Finding the strain along [010] under uniaxial stress at which ScTaO4 (Cmc2_1) reaches a target density

Target: a density of 6.193 g/cm³ ± 0.007 g/cm³ for ScTaO4 (Cmc2_1). Runs with SevenNet-0 in SevenNet vary the strain along [010] under uniaxial stress until the target is met. Runs are possible only at -1.5, 0, +1.5 and +3 %.

At 0 %, the first result is 6.148 g/cm³. The value so far is too low. Since stretching a crystal usually lowers its density, the next run uses -1.5 %. It gives 6.197 g/cm³. The result is close enough to the target of 6.193 g/cm³. The search stops here. The runs, interpolated, place exactly 6.193 g/cm³ at roughly -1.38 %.